**The strain along [111] under uniaxial stress at which Sc3SnB (Pm-3m) reaches the maximum zone-centre phonon frequency without LO shift I was after**

Using PBEsol in VASP 6.6.1, I looked for the strain along [111] under uniaxial stress at which the maximum zone-centre phonon frequency without LO shift of Sc3SnB (Pm-3m) equals 483.4 cm⁻¹ to within 0.6 cm⁻¹. I could only run the calculations at -2, -1, 0, +1 and +2 %, so the answer has to come from those settings.

My first run, at 0 %, gives 488.9 cm⁻¹. Too high, but a single run does not show which way the value moves. A second run at +1 % gives 486.3 cm⁻¹. By a straight line through the last two points, the target should lie around +2.1 %. At +2 %, the nearest setting, the result is 483.6 cm⁻¹. That result lies within the tolerance, so three runs were all it took.